# Tuning the ionisation energy of CaCl2 (Pnnm) by thickness of a film with (010) faces

This section determines the thickness of a film with (010) faces for which the ionisation energy of CaCl2 (Pnnm) is 7.719 eV within 0.004 eV. All runs use PBE in GPAW. Structural relaxation had been carried out beforehand with r2SCAN. Runs are available at 6.5, 9.7, 13 and 16.2 Å and at no intermediate or further settings.

The first calculation is done at 13 Å and gives 7.711 eV. The value is below the target, and the direction of change is not yet known, so a second run is done at 9.7 Å, giving 7.677 eV. Since the last step was in the wrong direction, 16.2 Å on the other side is tried next. The result is 7.720 eV. This is within the tolerance, so the search ends after three runs.